## Finding the pressure that gives MgZn2SeS2 (P3m1) the wanted change in volume per atom

I need the pressure at which MgZn2SeS2 (P3m1) has a change in volume per atom of −1.7 %, with a tolerance of 0.2 %. To find it I ran PBE calculations in VASP at several settings. I can run the calculation at 1, 2, 3 and 4 GPa and at no other setting.

A first calculation at 2 GPa yields −3.1 %. That is too low, and one run does not tell me which direction to go, so I tried 3 GPa next. It gives −4.4 %. A linear estimate from the last two points puts the target near 0.9 GPa. I ran the closest setting, 1 GPa, and got −1.6 %. The result is within tolerance of the target, so no further runs are needed. Total: three runs.